**Which of the crystals of space group P4/mbm has the wanted density of states near the Fermi level**

We seek, among 9 crystals of space group P4/mbm, one with a density of states near the Fermi level of 0.43 states/eV per atom (tolerance 0.01 states/eV per atom). Candidates are calculated one by one with PBE in CP2K 2026.2. The following table lists the mean nearest-neighbour distance for each candidate, taken from earlier calculations.

| candidate | mean nearest-neighbour distance (Å) |
|---|---|
| Y2MgGe2 | 2.7899 |
| Nb3B2 | 2.2308 |
| LiY2Si2 | 2.7015 |
| Sc2InNi2 | 2.6572 |
| LiHg2Si2 | 2.6042 |
| Lu2InNi2 | 2.7144 |
| La2InNi2 | 2.8246 |
| LiRh2Si2 | 2.5116 |
| Hf2Ni2Sn | 2.6442 |

In earlier results for crystals of space group P4/mbm, the mean nearest-neighbour distance and density of states near the Fermi level mostly rise together, a larger mean nearest-neighbour distance going with a higher density of states near the Fermi level. This shapes the choice. Starting with La2InNi2, the calculated density of states near the Fermi level is 0.71 states/eV per atom. The result is too high, so a crystal with a smaller mean nearest-neighbour distance comes next: LiRh2Si2, with a mean nearest-neighbour distance of 2.5116 Å. It gives 0.24 states/eV per atom. A linear estimate from the last two results gives a mean nearest-neighbour distance of roughly 2.6381 Å. The closest remaining candidate is Hf2Ni2Sn, at 2.6442 Å, which gives 0.43 states/eV per atom. This crystal therefore meets the requirement, which ends the search.